Runs with PBE in SIESTA are used to find the biaxial strain in the (0001) plane at which ScInN2 (R-3m) reaches a density of 6.203 g/cm³. A deviation of up to 0.020 g/cm³ is accepted. Calculations can be done for -2, -1, 0, +1 and +2 % and for no other setting.

The first run, at 0 %, gives 6.284 g/cm³. So far the result is too high. Since stretching a crystal usually lowers its density, the next run uses +1 %. The result is 6.193 g/cm³. This falls within the tolerance of the target value, 6.203 g/cm³. The search ends after two runs.